A search over biaxial strain in the (100) plane for a target mean nearest-neighbour distance in Ag2PdSn (Pm)

Aim of this experiment: find the biaxial strain in the (100) plane that brings the mean nearest-neighbour distance of Ag2PdSn (Pm) to 2.7987 Å (tolerance 0.0030 Å). Method: PBE, as implemented in GPAW. Keep in mind that calculations are possible at -1.5, -1, -0.5 and 0 % and at no other settings.

The first run, at -1 %, gives 2.8168 Å.

Known from physics: stretching a crystal usually moves its atoms apart. With the current value too high, the search moves to -1.5 % and obtains 2.7969 Å.

The result is within the tolerance, which completes the search. In total we made two runs.

Between the runs, an interpolation puts the exact target of 2.7987 Å near -1.455 %.